Selection of crystals that contain oxygen by density

Which of 10 crystals that contain oxygen has a density of 7.4 g/cm³, to within 0.2 g/cm³? To answer this, the density is calculated for individual candidates in turn, using r2SCAN in GPAW.

The mean atomic masses of the candidates are known beforehand and are tabulated below.

```
candidate  structure  mean atomic mass (u)
SiO2          P6_422                 20.03
K2TiWO6       P4/mmm                 40.59
NaLaHf2O6      I-42m                 61.49
Ba3PtO4       I4/mmm                 83.88
RbO        rock salt                 50.73
CuBiO2          Pma2                 76.13
HfVO4          P-4m2                 48.90
GaInO3           R32                 46.51
SrRuO3        I4/mcm                 47.34
TlO4F          F-43m                 47.90
```

For crystals that contain oxygen, earlier results indicate that the density is mostly higher where the mean atomic mass is higher. This trend is used to select the next candidate.

The search begins with GaInO3. Its density is calculated as 6.9 g/cm³. To raise the result, the next crystal has a higher mean atomic mass: RbO, at 50.73 u. Its calculation gives 3.7 g/cm³. The calculation for RbO runs against the rule of thumb, moving the result away from the target. Other influences besides the mean atomic mass must be present. The search continues. Since the result falls short of the target, the next candidate should have a higher mean atomic mass. This is Ba3PtO4 (83.88 u), which gives 7.5 g/cm³. This crystal matches the target of 7.4 g/cm³ within the tolerance. The search ends after three runs.